Goal: find which of 11 crystals that contain oxygen comes to a minimum direct gap of 6.19 eV, within 0.10 eV. I ran PBE0 in Quantum ESPRESSO, one candidate after another. All structures come from an earlier relaxation with PBEsol. The candidates, with their known mean atomic mass:

```
candidate	structure	mean atomic mass (u)
KLaO2	R-3m	53
BaZrO3	cubic perovskite	55
LaLuO3	I4/mcm	72
LaScO3	P3m1	46
SiO2	P4_12_12	20
BaCO3	R-3c	39
SrZrO3	I4/mcm	45
SrCO3	R-3c	30
BaCaTi2O6	Fm-3m	37
Lu2Hf2O7	Fd-3m	74
LaLuAl2O6	R32	46
```

The choice follows a trend seen earlier among crystals that contain oxygen, where a higher mean atomic mass mostly goes with a smaller minimum direct gap.

For LaLuO3, the first one I calculated, the minimum direct gap is 5.09 eV. To bring the value up I chose BaZrO3, with a lower mean atomic mass (55 u). It gives 5.69 eV. Drawing a straight line through the last two results points to a mean atomic mass near 41 u. I ran BaCO3, with 39 u, and got 6.90 eV. Above the target, so I went to a higher mean atomic mass. LaScO3 (46 u) gives 6.18 eV. This crystal is the match, and the search is finished after four runs.